The task is to find which of 10 crystals that contain molybdenum has a formation energy of -0.675 eV/atom, to within 0.020 eV/atom. We work through the candidates one by one. The calculations use N12 in VASP 6.6.1.

The table below lists the mean nearest-neighbour distance of each candidate. These values come from earlier calculations.

```json
[
  {"candidate": "TiMo3N4", "structure": "P-3m1", "mean nearest-neighbour distance (Å)": 2.13},
  {"candidate": "WMo3N4", "structure": "P-3m1", "mean nearest-neighbour distance (Å)": 2.14},
  {"candidate": "ZrWMoN3", "structure": "Imm2", "mean nearest-neighbour distance (Å)": 1.99},
  {"candidate": "TaMo3N4", "structure": "P-3m1", "mean nearest-neighbour distance (Å)": 2.15},
  {"candidate": "Nb2Mo3", "structure": "I4/mmm", "mean nearest-neighbour distance (Å)": 2.73},
  {"candidate": "Ta2Mo3", "structure": "I4/mmm", "mean nearest-neighbour distance (Å)": 2.73},
  {"candidate": "W2Mo3", "structure": "I4/mmm", "mean nearest-neighbour distance (Å)": 2.72},
  {"candidate": "ZrCrMoN3", "structure": "Imm2", "mean nearest-neighbour distance (Å)": 1.94},
  {"candidate": "ZrVMoN3", "structure": "Imm2", "mean nearest-neighbour distance (Å)": 1.96},
  {"candidate": "VMo3N4", "structure": "P-3m1", "mean nearest-neighbour distance (Å)": 2.12}
]
```

For crystals that contain molybdenum, earlier results show that the mean nearest-neighbour distance and the formation energy mostly rise together. So a larger mean nearest-neighbour distance points to a higher formation energy. I chose candidates with this in mind. For Nb2Mo3, the first candidate, we get -0.127 eV/atom. That value is too high. We move to a smaller mean nearest-neighbour distance and take ZrVMoN3, whose mean nearest-neighbour distance is 1.96 Å. The result is -0.672 eV/atom. This is within the tolerance of the target. So this is the crystal we were looking for.